## Tuning the mean nearest-neighbour distance of NiRuGe4 (R-3m) by biaxial strain in the (11-20) plane

The task in this entry is to find the biaxial strain in the (11-20) plane at which the mean nearest-neighbour distance of NiRuGe4 (R-3m) comes to 2.5258 Å, with a tolerance of 0.0005 Å. I use PBE in CP2K. I can only run calculations at the following settings: 0, +1, +2 and +3 %.

Beginning with 0 %, I get 2.5156 Å.

I next try +2 %, because the current value is too low and stretching a crystal usually moves its atoms apart. The run gives 2.5239 Å.

The direction was right but the step too short. At +3 %, further on, the result is 2.5261 Å.

With this value inside the tolerance, the search is complete after three runs.

The runs, interpolated, place the exact value 2.5258 Å near +2.86 %.